A value of the share of In replaced by Al is looked for at which the effective hole mass of AgInTe2 (I-42d) lies within 0.01 mₑ of 0.26 mₑ. The calculations are done in GPAW with r2SCAN. Runs are restricted to a fixed set of settings, namely 25, 50, 75 and 100 %.

To begin with, a calculation is made at 100 %. It gives 0.31 mₑ.

The first run was made at an end of the range, and the value obtained was too high. Only the settings on one side therefore remain, so 50 % is tried next. It gives 0.26 mₑ.

The result is close enough to the target, 0.26 mₑ, and no further runs are needed. In total, two runs were made.